Among 14 crystals of space group C2/m, one with a minimum direct gap of 1.398 eV, to within 0.100 eV, is sought. Each candidate is calculated in turn with PBE in the unnamed code.

The following values of formation energy come from earlier calculations on the candidates.

```
candidate   formation energy (eV/atom)
MgZn6O7                          −1.47
Ga2O3                            −1.82
LiAu7O4                          −0.17
InAu7O4                          −0.02
AlIn2N3                           0.01
Sr2SiN2Cl2                       −1.38
Sc6AlN7                          −1.74
ZrTiZn2O6                        −2.43
Cd2P2O7                          −1.89
Sr4TaAlO8                        −2.96
Ga3AlN4                          −0.25
Cd2Sb2O7                         −1.18
TiO2                             −3.06
TaVO5                            −2.49
```

The choice among crystals of space group C2/m is guided by earlier results. Within crystals of space group C2/m, a higher formation energy mostly comes with a smaller minimum direct gap.

1. First, LiAu7O4 is calculated: 0.376 eV.
2. Too low, so the search moves to a lower formation energy. Cd2Sb2O7, with −1.18 eV/atom, gives 1.455 eV.

The search ends with this crystal, which meets the target of 1.398 eV after two runs.